Target: a band gap of 2.532 eV, within 0.100 eV. Candidates: 12 crystals that contain magnesium. Each is calculated in turn with LDA in CP2K 2026.2. The crystal structures come from an earlier relaxation with r2SCAN.

The mean atomic mass is known for all candidates and is given here.

```
candidate	structure	mean atomic mass (u)
K2CaMgF6	Fm-3m	25.66
MgIn2O4	spinel	45.42
MgCd3O4	Amm2	53.19
MgAg3	Cu3Au type	86.98
Mg2ZnGe3S6	P2/m	43.69
MgCo6Ge6	P6/mmm	62.59
MgZn7O8	Cm	38.12
MgMnO2	C2/m	27.81
MgSnS2	P4/mmm	51.78
Mg5Se2S3	I-4m2	37.56
K2MgNiF6	P4/mmm	27.52
MgTi4InC2	P-6m2	44.33
```

For crystals that contain magnesium, earlier results indicate that the band gap is mostly smaller where the mean atomic mass is higher. The search uses this to decide which candidate to try.

Run 1 is MgZn7O8. Its band gap comes out as 0.949 eV. That is too low. So the next candidate has a lower mean atomic mass: K2CaMgF6, with 25.66 u. It gives 6.563 eV. By a straight line through the two latest results, the target lies near a mean atomic mass of 34.61 u. Mg5Se2S3 is closest among the rest, at 37.56 u, and gives 2.524 eV. That matches 2.532 eV. Search done after three runs.